### Search over share of S replaced by Te for the target mean nearest-neighbour distance of In2SeS (single layer)

At which share of S replaced by Te does the mean nearest-neighbour distance of In2SeS (single layer) reach 2.616 Å, within 0.008 Å? We answer this with PBE calculations in GPAW 26.7.0. Our setup supports runs at 0, 25, 50, 75 and 100 % only.

We start at 50 % and obtain 2.655 Å. The value lies above the target. A single run gives no direction, so we try 75 % next and obtain 2.696 Å. From a linear estimate on the last two points, the target lies at about 26 %. The run at the nearest setting, 25 %, gives 2.633 Å. A linear estimate from the last two runs puts the target near 12 %. We run at 0 %, the closest available setting, and obtain 2.611 Å. With the result inside the tolerance around the target of 2.616 Å, the search finishes after four runs.